## How a crystal with a target bulk modulus is picked out from crystals that contain gallium

The question is which of 13 crystals that contain gallium has a bulk modulus of 192.93 GPa, within 6.00 GPa. It is answered by calculating the bulk modulus of the candidates one by one, with PBEsol in the unnamed plane-wave code. Before the search is started, the known values of formation energy for the candidates are listed, taken from earlier calculations.

```
candidate	structure	formation energy (eV/atom)
GaAlP2	P3m1	-0.486
Sc2GaIn2N5	C2/m	-0.737
Sc2AlGaN4	Cm	-1.329
GaAlP2	Pmc2_1	-0.485
AlGa2InSb4	Pmm2	-0.096
Ga3In2P5	R3m	-0.295
GaInP2	P3m1	-0.267
GaInO3	R-3	-1.756
SrZn3Ga	I4mm	-0.292
AlGa3Sb3P	R3m	-0.155
GaCuW2O8	P2	-1.888
Al3Ga2InP6	Pm	-0.448
GaBP2	P-4m2	-0.208
```

The choice of candidates can be guided by earlier results for crystals that contain gallium. In those, the bulk modulus was mostly lower when the formation energy was higher.

1. First, Al3Ga2InP6 is calculated, and a value of 82.24 GPa is found.
2. This result is too low, so a crystal with a lower formation energy is chosen next: GaInO3, whose formation energy is -1.756 eV/atom. It gives 189.29 GPa.

The crystal that was sought has thus been found.